**Dependence of the lattice parameter c of TaP (NiAs type) on pressure**

The pressure required for TaP (NiAs type) to have a lattice parameter c of 6.7043 Å, within a tolerance of 0.0020 Å, is found through a series of PBE calculations in GPAW. Calculations are available only at the settings 0, 2.5, 5 and 7.5 GPa.

At 2.5 GPa, the initial run gives 6.7267 Å. The value obtained so far is too high. Since pressure usually shortens the lattice parameters, the next run uses 5 GPa, which gives 6.7149 Å. A linear estimate from the last two results places the target near 7.2 GPa. The closest setting available, 7.5 GPa, yields 6.7037 Å. The result therefore matches the target of 6.7043 Å within the tolerance, and no further runs are needed.

The runs described above are listed below in the order in which they were performed.

```
pressure (GPa),c (Å)
2.5,6.7267
5,6.7149
7.5,6.7037
```